We search for the share of La replaced by Li that brings the volume per atom of La (fcc) to 33.8 Å³ within 0.7 Å³, using PBEsol in VASP. We can run calculations only at 0, 25, 50, 75 and 100 %.

The first run, at 50 %, gives 27.8 Å³. With the value too low and only one run done, we test 0 % to find the direction. It returns 33.9 Å³. That meets the target of 33.8 Å³ within the tolerance, and the search stops.